## Search over share of Ga replaced by Al for a set volume per atom of Ga8As7P (Cm)

Question: at which share of Ga replaced by Al does the volume per atom of Ga8As7P (Cm) reach 23.233 Å³, within 0.090 Å³? Calculations with GFN1-xTB in tblite are used to find out. We can set up runs at 0, 25, 62.5 and 75 % and at no other setting.

Starting at 0 %, the calculation gives 23.836 Å³. First run used the outermost setting, and the value was too high. That leaves settings on one side only. Next: 62.5 %, which gives 22.376 Å³.

Drawing a straight line through the two latest results points to roughly 26 %. At 25 %, the nearest setting, the value is 23.195 Å³. This meets the target of 23.233 Å³. Search ends.